**Crystals of space group Pmm2: selection by maximum zone-centre phonon frequency without LO shift**

The task is to find which of 12 crystals of space group Pmm2 has a maximum zone-centre phonon frequency without LO shift of 257 cm⁻¹, within 20 cm⁻¹. Single-candidate runs with PBE+D3(BJ) in VASP are used.

Candidates and their known mean atomic mass:

```
candidate  mean atomic mass (u)
TiCdCl2O2                    44
BaPbPI                      126
CaTiCl2O2                    32
SrPbPI                      113
ZnSn3O4                      61
In2BrClO2                    63
ZrTiBr2N2                    54
MgCdI2Br2                    92
TiSiS2                       35
TiHgCl2O2                    59
B4PN3                        15
TiZnCl2O2                    36
```

For crystals of space group Pmm2, earlier results indicate that the maximum zone-centre phonon frequency without LO shift is mostly lower when the mean atomic mass is higher. This is used to select candidates. Run 1: TiHgCl2O2, maximum zone-centre phonon frequency without LO shift 468 cm⁻¹. The result is too high. MgCdI2Br2, with a higher mean atomic mass of 92 u, follows and gives 312 cm⁻¹. A straight line through the previous two results gives a mean atomic mass of about 104 u for the target. Next is SrPbPI (113 u), the nearest remaining, with 272 cm⁻¹. This meets the target within the tolerance, and the search among the crystals ends here.